Aim: find which of 13 crystals that contain cadmium has a band gap of 2.68 eV, within 0.10 eV. The band gap is calculated with PBE+D3(BJ) in GPAW, one candidate at a time. Known values of formation energy from earlier calculations are given in the table for each candidate.

| candidate | formation energy (eV/atom) |
|---|---|
| ZnCdCl4 (P2/m) | -1.194 |
| ZnCdTeSe (Pmm2) | -0.459 |
| CdS (rock salt) | -0.645 |
| ZnCd2SnO4 (Pmm2) | -1.140 |
| ZnCdAsBr (R3m) | -0.270 |
| CaCdH4O4 (P2/m) | -1.500 |
| CdHgCl4 (C2/m) | -0.969 |
| MgCdAsCl (P3m1) | -0.556 |
| CdHgSbF (P-6m2) | -0.550 |
| HgCdSe2 (P6_3mc) | -0.368 |
| Zr2Cd2P3Cl3 (C2/m) | -0.805 |
| CdTe (wurtzite) | -0.349 |
| CdSiN2 (P-6m2) | 0.979 |

The choice uses a trend seen before in crystals that contain cadmium. Crystals of this kind with a higher formation energy mostly have a smaller band gap.

Start with CdS. The run gives 0.23 eV. The result is too low. Next is a crystal with a lower formation energy: CaCdH4O4, with -1.500 eV/atom. It gives 2.68 eV. It meets the target of 2.68 eV within the tolerance. The search stops after two runs.